**Locating the biaxial strain in the (11-20) plane at which InTlP2 (R3m) attains a given strain normal to the plane**

The biaxial strain in the (11-20) plane at which the strain normal to the plane of InTlP2 (R3m) attains -1.2 %, within 0.1 %, was located by means of PBE calculations in the unnamed plane-wave code. Runs are available at -2, -1, +1 and +2 % and at no other settings.

The search started at -1 %, where the value obtained was 0.7 %.

The value obtained so far was too high. Since a crystal that is stretched in a plane usually gets thinner across it, the next run used +2 %, which gave -1.2 %.

With this value inside the tolerance, the search was concluded.